Which of 12 crystals of three elements has a longitudinal speed of sound of 4.13 km/s, within 0.20 km/s? The longitudinal speed of sound is calculated for one candidate at a time, with PET-OMat-S+D3(BJ) in UPET.

Values of the volume per atom from earlier calculations are given below for all candidates.

```
candidate              volume per atom (Å³)
Si3Ge3N8 (R-3m)                         9.1
LaAgSe2 (P2_12_12_1)                   26.6
Hf3Si3N8 (Imm2)                        11.3
CaMg2Se3 (P-3m1)                       21.7
Ga3InS6 (P1)                           22.3
Zn5Te3Se2 (I-4m2)                      25.9
In3As2P (P6_3mc)                       27.6
YIn5N6 (P-3m1)                         13.0
AuSi2P3 (Imm2)                         18.8
YSc5N6 (P4/mmm)                        11.8
TaRuSb (half-Heusler)                  19.2
TiPdGe (half-Heusler)                  17.0
```

The choice was guided by earlier results for crystals of three elements, in which the longitudinal speed of sound is mostly lower where the volume per atom is larger.

The calculation for the first candidate, AuSi2P3, yields 5.64 km/s.

Since the value is too high, a candidate with a larger volume per atom is chosen. Ga3InS6 (22.3 Å³) gives 4.17 km/s.

The target 4.13 km/s is thereby met, so this crystal was taken as the one looked for.